### Finding a chosen formation energy among crystals that contain silicon

Here the question is which of 11 crystals that contain silicon gives a formation energy of -0.924 eV/atom. A deviation of 0.070 eV/atom is allowed. The formation energy is calculated candidate by candidate, using r2SCAN in VASP. Earlier calculations give the volume per atom of each candidate. The table lists them.

| candidate | structure | volume per atom (Å³) |
|---|---|---|
| HfSi4C5 | R3m | 11.400 |
| NiPd3Pt2Si3 | Pm | 13.791 |
| TiTaV2Si4 | Pmm2 | 14.182 |
| CoNiIrRuSi8 | P2/m | 13.856 |
| Si6GeSn | P-42m | 22.024 |
| HfWSi2Ge2 | C2 | 15.663 |
| Si3GeN4O2 | P1 | 12.313 |
| HfSi5Ge6 | Cm | 21.074 |
| Si3Ge | P3m1 | 20.736 |
| NbAlSiGeO8 | I-4m2 | 10.138 |
| SiGeSn2 | P2/c | 28.114 |

The choice is guided by earlier results. In crystals that contain silicon, the volume per atom and the formation energy mostly rise together. A larger volume per atom points to a higher formation energy.

The first candidate is CoNiIrRuSi8. Its formation energy comes out at -0.391 eV/atom.

This lies above the target. A smaller volume per atom should help. NbAlSiGeO8 is taken next, with a volume per atom of 10.138 Å³. The result is -2.610 eV/atom.

Use a straight line through the two latest results. It suggests a volume per atom of about 12.963 Å³. The nearest candidate left is Si3GeN4O2, at 12.313 Å³. It gives -1.578 eV/atom.

A straight line through the last two results puts the target at a volume per atom of about 13.691 Å³. Among the crystals left, NiPd3Pt2Si3 comes nearest, at 13.791 Å³. It gives -0.676 eV/atom.

Consider where the search now stands. Judging by the results and the search rule, the wanted volume per atom lies between 12.313 Å³ and 13.791 Å³. Every candidate still untried falls outside this interval. The best result so far is that of NiPd3Pt2Si3. It reached -0.676 eV/atom. The search therefore closes without a match.